# Finding the share of S replaced by Se at which Sc4S3O3 (R32) attains a chosen maximum zone-centre vibration frequency

At what share of S replaced by Se does Sc4S3O3 (R32) reach a maximum zone-centre vibration frequency of 425.4 cm⁻¹, within 3.0 cm⁻¹? I addressed this with a series of SevenNet-l3i5 calculations in SevenNet 0.13.0. Calculations can be carried out only at the following settings: 0, 33.3, 66.7 and 100 %.

I started the search at 100 %, which gave 387.2 cm⁻¹. My first run, at an end of the range of settings, fell short of the target. With every remaining setting on one side of it, I continued with 33.3 % and obtained 425.0 cm⁻¹. The result agrees with the target within the tolerance, and the search was complete after two runs.